Finding the right biaxial strain in its plane for the ionisation energy of SnS2 (single layer)

We looked for the biaxial strain in its plane that brings the ionisation energy of SnS2 (single layer) to 6.92 eV, with a tolerance of 0.02 eV, using PBEsol in VASP 6.6.1. Our choice was restricted to the settings we could actually run, which were 0, +1, +2 and +4 %.

At +1 %, the result is 6.81 eV.
That falls short of the target. To find out which direction helps, we made a second run at +4 % and got 6.98 eV.
A straight line through the last two runs reaches the target at about +2.9 %. The nearest setting we can use is +2 %, and it gives 6.88 eV.
In the end no setting worked. The settings +2 % and +4 % are neighbours, and 6.92 eV falls between their results, yet both miss the tolerance. The nearest is +2 %, giving 6.88 eV, and a linear interpolation puts the target at roughly +2.8 %.